Among 12 crystals of three elements, which one has an effective hole mass of 2.060 mₑ, to within 0.070 mₑ? Candidates are calculated one after the other with r2SCAN+rVV10 in the unnamed code. Values of the band gap from earlier calculations are available for each candidate and are shown in the table below.

| candidate | band gap (eV) |
|---|---|
| WMo3Se8 (P-6m2) | 1.0 |
| W4TeSe7 (Cm) | 1.1 |
| Zr2SeS3 (P3m1) | 0.9 |
| SnPb2I6 (P-3m1) | 2.3 |
| GePS3 (Pc) | 2.4 |
| PbTiO3 (cubic perovskite) | 1.9 |
| In4SeS3 (R3m) | 1.0 |
| Si6PbC7 (R3m) | 0.4 |
| Ga6AsN5 (R32) | 0.4 |
| W2MoO6 (P3m1) | 0.4 |
| CdPbI4 (R-3m) | 2.3 |
| Li2ReCl6 (R-3) | 1.7 |

Earlier results for crystals of three elements show that those with a larger band gap mostly have a larger effective hole mass. This relation is used to guide the choice of candidates. W4TeSe7 is taken as the first candidate. The calculated effective hole mass is 0.896 mₑ. As the result is too low, a candidate with a larger band gap is taken next. For SnPb2I6 (2.3 eV), the calculation gives 3.117 mₑ. A linear estimate from the two most recent results puts the target near a band gap of 1.7 eV. The nearest remaining candidate is Li2ReCl6 (1.7 eV), which yields 2.017 mₑ. This crystal is therefore the one sought, and the search ends after three runs.